A sequence of runs with PBE in VASP is carried out to identify the strain along [100] under uniaxial stress at which the volume per atom of Sc2AlInN4 (C2/m) equals 11.341 Å³ within 0.009 Å³. The settings considered here are restricted to 0, +0.8, +1.6 and +2.4 %.

The first run, at 0 %, yields 11.175 Å³. It is known that stretching a crystal usually gives it more volume. With the current value too low, the calculation was therefore repeated at +1.6 %, which yielded 11.289 Å³. From a straight line through the two most recent results, the target is expected at about +2.33 %. The run is made at +2.4 %, the nearest available setting, and gives 11.347 Å³. The result is therefore sufficiently close to the target of 11.341 Å³, and no further runs were needed.